To find which of 9 crystals of three elements had a mean nearest-neighbour distance of 1.739 Å (tolerance 0.040 Å), I calculated the mean nearest-neighbour distance candidate by candidate using SevenNet with SevenNet-l3i5+D3(BJ). For every candidate the mean atomic mass was already available, as listed below.

```
candidate  structure  mean atomic mass (u)
CuScO2      P6_3/mmc                 35.12
Sn2Bi2O7       Fd-3m                 69.76
Sb2Te2Se        R-3m                115.54
NbNO            C2/m                 40.97
ZrSiO4            P2                 30.55
HfSiO4         F-43m                 45.10
Sn4Se5S3          Cm                 80.49
RbSbF6           R-3                 40.15
HfSn3Se8       P-3m1                 97.20
```

I relied on a trend seen in earlier results for crystals of three elements: a higher mean atomic mass mostly came with a larger mean nearest-neighbour distance.

1. I started with HfSn3Se8, which gave 2.700 Å.
2. That was too high, so I took a crystal with a lower mean atomic mass next: CuScO2, with a mean atomic mass of 35.12 u. It gave 1.901 Å.
3. Since the value was too high, I went for ZrSiO4, with a lower mean atomic mass of 30.55 u. It came out at 1.726 Å.

Since that was close enough to 1.739 Å, this crystal was the one sought.